Search over biaxial strain in the (001) plane for the target volume per atom of ScZr3Si4 (Imm2)

This search looks for the biaxial strain in the (001) plane at which the volume per atom of ScZr3Si4 (Imm2) comes to 18.297 Å³, within 0.040 Å³, using PBE in GPAW. Our setup supports runs at 0, +1, +2 and +3 % only.

Starting at +1 %, the calculation gives 18.027 Å³. Because stretching a crystal usually gives it more volume, a result that is too low points to +2 % as the next setting. That run gives 18.307 Å³. That is within the tolerance, which ends the search after two runs. Interpolated between the runs, exactly 18.297 Å³ lies at roughly +1.96 %.